HfTi3O8 (Cm) and biaxial strain in the (001) plane: a step-by-step search for a wanted volume per atom

In this example we want to find the biaxial strain in the (001) plane at which the volume per atom of HfTi3O8 (Cm) comes to 12.66 Å³, within 0.01 Å³. We answer this with calculations using PBE in CP2K 2026.2. Only -2.25, -1.5, -0.75 and 0 % are available as settings for the runs, and any answer must be chosen from among them.

Our first calculation, at 0 %, yields 12.84 Å³. With a value that is too high, we can use what physics tells us to pick the next setting. In this case stretching a crystal usually gives it more volume, which points toward -0.75 %, and that setting gives 12.77 Å³. From a linear estimate based on the latest two runs, the target should be reached at about -1.93 %. We choose -2.25 % as the nearest setting and obtain 12.64 Å³. Since the results at -2.25 % and -0.75 % fall on either side of the target, we try -1.5 %, a setting between the two, and get 12.70 Å³. Here the search ends without a match. The settings -2.25 % and -1.5 % sit next to each other, and the target 12.66 Å³ falls between their results, but both miss it by more than the tolerance allows. The nearest is -2.25 %, which gives 12.64 Å³, and drawing a straight line between the two results suggests the target would be met at about -2.00 %.